Search among crystals of space group I4/mmm that contain tungsten for a specified basal-plane product of resistivity and mean free path

A basal-plane product of resistivity and mean free path of 7.526 ×10⁻¹⁶ Ω m², within 0.200 ×10⁻¹⁶ Ω m², was sought among 9 crystals of space group I4/mmm that contain tungsten by calculating one candidate at a time with PBEsol in the unnamed plane-wave code. The following table gives the volume per atom of the candidates, taken from earlier calculations.

| candidate | volume per atom (Å³) |
|---|---|
| CuRuW2 | 14.048 |
| WMo2 | 15.442 |
| W2Si3 | 13.614 |
| Ta2W | 16.907 |
| TaW2 | 16.226 |
| Nb2W | 16.805 |
| W3Mo2 | 15.544 |
| NbW2 | 16.220 |
| Al3W2 | 15.213 |

Among crystals of space group I4/mmm that contain tungsten, a larger volume per atom has been found in earlier results to go mostly with a smaller basal-plane product of resistivity and mean free path, and the choice of candidates was guided accordingly. The calculation for TaW2, taken first, gave 9.191 ×10⁻¹⁶ Ω m². Too high a result led to the choice of a crystal with a larger volume per atom, namely Ta2W (16.907 Å³), which yielded 5.231 ×10⁻¹⁶ Ω m². This result is too low, so a candidate with a smaller volume per atom was taken next: Nb2W, with a volume per atom of 16.805 Å³. It gave 5.417 ×10⁻¹⁶ Ω m². The search was concluded without a match. On the basis of the results obtained and the rule by which the search was guided, the sought crystal would be expected to have a volume per atom between 16.226 Å³ and 16.805 Å³, but none of the remaining untried candidates falls in that range. The closest value found was that of TaW2, at 9.191 ×10⁻¹⁶ Ω m².